The goal is to find which of 10 crystals of space group P222_1 has a mean nearest-neighbour distance of 1.988 Å, within 0.030 Å. The mean nearest-neighbour distance is calculated with PET-OMat-S in UPET, one candidate at a time.

The mean atomic mass does not need to be calculated. The table lists it for every candidate.

```
candidate	mean atomic mass (u)
CdHgSeS	106.0
InBAsP	57.9
InTlCu2Se4	95.3
AlInSbAs	84.6
GaInSbAs	95.3
AlGa2InSb4	96.0
CdHgTeSe	129.9
TaNbMoSi6	59.8
BPC2	16.5
MgZnCd2Te4	103.1
```

Earlier results for crystals of space group P222_1 show a trend. Those with a higher mean atomic mass mostly have a larger mean nearest-neighbour distance. We use this to guide the choice.

The first crystal to be calculated is AlInSbAs. It gives 2.617 Å. The last result is above the target. So I looked for a lower mean atomic mass. BPC2 has a mean atomic mass of 16.5 u and gives 1.713 Å. The result falls short of the target. The next crystal needs a higher mean atomic mass. InBAsP fits this with 57.9 u. Its result is 2.219 Å. After three runs, no matching crystal was found. The search rule and the earlier results set the expected mean atomic mass between 16.5 u and 57.9 u. However, no untried candidate has a mean atomic mass in this interval. The nearest result belongs to InBAsP, with a value of 2.219 Å.